This search looks for the biaxial strain in the (010) plane giving VReMo2S8 (Pmm2) a mean nearest-neighbour distance of 2.3673 Å, with a tolerance of 0.0008 Å. Each run is an LDA calculation in SIESTA. For reference, the available settings are 0, +1, +2 and +3 %, and no others.

The first run, at 0 %, gives 2.3573 Å.

Because stretching a crystal usually moves its atoms apart, and the current value is too low, +1 % is the setting to try next. It gives 2.3620 Å.

A straight line through the last two runs reaches the target at about +2.1 %. The nearest setting available is +2 %, which gives 2.3673 Å.

That is within the tolerance of the target, so the search stops here after three runs.